We look for the pressure that gives PbF4 (I4/mmm) a mean nearest-neighbour distance of 2.062 Å, within 0.001 Å. Each run is a PBE+D3(BJ) calculation in VASP 6.6.1. Pick the setting from this list: 0, 2, 4 and 8 GPa. Other values cannot be run.

First we calculate at 0 GPa. This gives 2.068 Å. So far the result is too high. We use a known fact here: pressure usually brings the atoms closer together. This points to 4 GPa, which gives 2.055 Å.

A straight line through the last two points crosses the target near 1.8 GPa. The closest setting we can run is 2 GPa. It gives 2.062 Å. We are close enough to 2.062 Å now, so we stop. In total we made three runs.